At which biaxial strain in the (110) plane does the volume per atom of Cu2HgGeS4 (I-42m) reach 19.01 Å³, within 0.03 Å³? Calculations with PBEsol in the unnamed code answer this. The data set covers -3, -2, -1 and 0 % and no other settings.

The first run, at 0 %, gives 19.46 Å³.

The last value was too high. It is known that stretching a crystal usually gives it more volume. The next run therefore uses -2 %, and the result is 19.02 Å³. This is close enough to 19.01 Å³. The search is complete.